## Finding the biaxial strain in the (0001) plane that gives MgZn2O3 (P3m1) the wanted volume per atom

Using rigid-ion Morse in LAMMPS, I search for the biaxial strain in the (0001) plane at which the volume per atom of MgZn2O3 (P3m1) equals 11.488 Å³, within 0.010 Å³. For this question, I am limited to -3, -2, -1 and 0 %.

The first run, at −1 %, gives 11.693 Å³. My result is too high at this point. Since stretching a crystal usually gives it more volume, the next setting should be −3 %. It gives 11.488 Å³. With 11.488 Å³ at −3 %, the target of 11.488 Å³ is met after two runs.